Using AM05 in SIESTA, we searched for the biaxial strain in the (0001) plane at which the volume per atom of Li3N (P6/mmm) came to 11.31 Å³, within 0.02 Å³. For this question, the available settings were -0.5, 0, +0.5 and +1 %, and each run used one of these values.

A first run was made at 0 %. It gave 11.42 Å³.

At this point the value was too high. From physics, stretching a crystal usually gives it more volume. Following this, −0.5 % was run next and gave 11.31 Å³.

The result was within the tolerance, and the search ended here after two runs.